### Finding the uniaxial strain along z that gives RbBr (rock salt) a chosen volume per atom

What uniaxial strain along z brings the volume per atom of RbBr (rock salt) to 40.45 Å³? We accept anything within 0.10 Å³ and find it with PBEsol calculations in the unnamed plane-wave code. The settings we can run are -3, -1.5, 0, +1 and +2 %, and those are the only ones available to us.

First we try 0 %. The result is 40.06 Å³.

The result is too low. It helps to recall that stretching a crystal usually gives it more volume. Following that, we try +1 %, which gives 40.46 Å³.

This one is on target: +1 % gives 40.46 Å³. In all, we needed two runs.

Interpolating between the runs, the value of exactly 40.45 Å³ would sit at about +0.98 %.